We search 10 crystals that contain tin for one whose Debye temperature equals 306 K within 10 K. Each candidate in turn gets a calculation with HSE06 in VASP.

We start from the mean atomic mass of each candidate, which the table gives:

```
candidate,structure,mean atomic mass (u)
ZrSiGeSnO8,I-4m2,36.55
SrSnO3,cubic perovskite,50.87
SiGeSn2O8,I-4m2,38.84
SnO2,I-42d,50.24
Ba2TiSnO6,P4mm,53.72
MgSnAs2,I-42d,73.21
SiSn,P6_3mc,73.40
TaIrSn,half-Heusler,163.96
Sr2TiSnO6,Fm-3m,43.78
Mg2SiSnAs4,I-4,61.89
```

Among crystals that contain tin, a higher mean atomic mass mostly goes with a lower Debye temperature, as earlier results show. The search uses this to choose its candidates.

The first candidate, Sr2TiSnO6, gives 612 K. A higher mean atomic mass should bring the value down, so we try SiSn (73.40 u) and find 343 K. This is too high, so the next candidate has a higher mean atomic mass: TaIrSn, with 163.96 u. It gives 314 K. This crystal is therefore the one the search looks for.